**Finding the pressure at which NaInCl4 (R-3m) reaches a target volume per atom**

This section asks which pressure gives NaInCl4 (R-3m) a volume per atom of 21.94 Å³, within 0.10 Å³, and answers it with PBEsol calculations in VASP. Calculations can be done at 0, 1.5, 3 and 4.5 GPa and at no other setting.

The first value, obtained at 0 GPa, is 23.64 Å³. It is known that pressure lowers the volume per atom. With the current value too high, the search continues at 1.5 GPa, which yields 22.68 Å³. A straight line through the last two runs reaches the target at about 2.7 GPa. The nearest setting available is 3 GPa, which gives 21.91 Å³. With this value the target of 21.94 Å³ is met, and no further run is needed.